# Selecting from crystals of two elements by transverse speed of sound

Target: a transverse speed of sound of 3.82 km/s ± 0.10 km/s, sought among 9 crystals of two elements. Each candidate is a separate HSE06 calculation in the unnamed plane-wave code. The mean atomic mass of each candidate is already known and is listed below.

| candidate | structure | mean atomic mass (u) |
|---|---|---|
| ZnTe | R3m | 96.5 |
| ScCo | CsCl type | 51.9 |
| Zn2Sn | antifluorite | 83.2 |
| GaPd | CsCl type | 88.1 |
| MoP | NiAs type | 63.5 |
| AuSi | NiAs type | 112.5 |
| PdGe | Pnma | 89.5 |
| Pt4Mo | I4/m | 175.3 |
| V2Co | I4/mcm | 53.6 |

Earlier work on crystals of two elements suggests that their mean atomic masses and transverse speeds of sound mostly move in opposite directions, a higher mean atomic mass going with a lower transverse speed of sound. That guided the selection here.

GaPd is calculated first and gives 1.75 km/s. As the result falls short of the target, the next candidate has a lower mean atomic mass. ScCo (51.9 u) yields 3.94 km/s. Taking the last two results as points on a straight line places the target at a mean atomic mass near 53.9 u. With 53.6 u, V2Co is the nearest remaining candidate. It gives 2.66 km/s. The search was closed at this point. Its rule, together with the values found so far, narrows the mean atomic mass of the crystal sought to between 51.9 u and 53.6 u. None of the candidates still untried lies within that range, and the closest result remains ScCo's, at 3.94 km/s.